Question: what biaxial strain in the (0001) plane gives SiSnC2 (P6_3mc) a minimum direct gap of 2.017 eV, within 0.006 eV? Runs at several settings with PBE in VASP answer it. The available settings are -2.4, -1.6, -0.8 and 0 %. Runs at other values are not possible.

At 0 % the result is 2.075 eV. Next run: -1.6 %, which gives 2.018 eV. It was chosen because the first run used a setting at one end of the range and gave too high a value, so all remaining candidates lie on one side. This is within the tolerance, so the search stops here.